Task: which of 13 crystals that contain phosphorus has a minimum direct gap of 1.622 eV, within 0.080 eV? We calculate the minimum direct gap with PBE in CP2K, one candidate at a time. The structures used here come from an earlier relaxation with r2SCAN, which is another method.

The mean atomic mass of each candidate is already known. It is listed below.

```json
[
  {"candidate": "OsP2", "structure": "Pnnm", "mean atomic mass (u)": 84.1},
  {"candidate": "AlP", "structure": "wurtzite", "mean atomic mass (u)": 29.0},
  {"candidate": "K4ZnAsP", "structure": "R3m", "mean atomic mass (u)": 46.8},
  {"candidate": "Sc2AsPO8", "structure": "I-4m2", "mean atomic mass (u)": 27.0},
  {"candidate": "KNiPS4", "structure": "P4_2/mnm", "mean atomic mass (u)": 36.7},
  {"candidate": "Al4As3P", "structure": "Pmm2", "mean atomic mass (u)": 45.5},
  {"candidate": "InP", "structure": "zinc blende", "mean atomic mass (u)": 72.9},
  {"candidate": "TaNb2PO10", "structure": "Pm", "mean atomic mass (u)": 39.8},
  {"candidate": "Al2InAs2P", "structure": "I-4m2", "mean atomic mass (u)": 58.3},
  {"candidate": "Al2GaP3", "structure": "Imm2", "mean atomic mass (u)": 36.1},
  {"candidate": "InP", "structure": "R-3m", "mean atomic mass (u)": 72.9},
  {"candidate": "Sr3P4", "structure": "Fdd2", "mean atomic mass (u)": 55.3},
  {"candidate": "In7As2P5", "structure": "C2", "mean atomic mass (u)": 79.2}
]
```

For crystals that contain phosphorus, earlier results show that a higher mean atomic mass mostly goes with a smaller minimum direct gap. We use this to pick the next candidate.

The first candidate is OsP2. The calculation gives 1.005 eV. This is too low. So we pick a crystal with a lower mean atomic mass: InP (zinc blende), with 72.9 u. It gives 0.561 eV. For InP (zinc blende), the value went the wrong way. The rule of thumb does not hold here. The mean atomic mass is not the only factor. The search goes on. Since the value is too low, the search moves to Sr3P4, whose mean atomic mass is lower at 55.3 u. Its result is 1.045 eV. A straight line through the last two results puts the target at a mean atomic mass of about 34.3 u. Of the crystals left, Al2GaP3 comes nearest, with 36.1 u. It gives 1.931 eV. The linear estimate for the mean atomic mass is about 42.8 u. No crystal left matches it exactly. Al4As3P comes closest with 45.5 u and gives 1.456 eV. We draw a straight line through the last two results. It points to a mean atomic mass of about 42.2 u. The closest remaining crystal is TaNb2PO10 (39.8 u). Its result is 1.623 eV. This is the crystal we were looking for.